I am looking for the pressure at which the minimum direct gap of KI (rock salt) comes to 5.378 eV (within 0.050 eV), using HSE06@PBE in GPAW 26.7.0. All structures were relaxed beforehand with r2SCAN, and I kept them fixed for the calculations reported here. I have set up calculations at 0, 2, 4, 6 and 8 GPa only. Settings between these values are not possible.

I started at 2 GPa, which gives 5.136 eV. That is too low, but from one run I cannot yet say which way the setting should change. A second run at 0 GPa gives 4.828 eV. On a linear estimate through the last two runs, the target lies at about 3.6 GPa. I used 4 GPa, the nearest available, and obtained 5.369 eV. This is within the tolerance, so I stopped the search after three runs.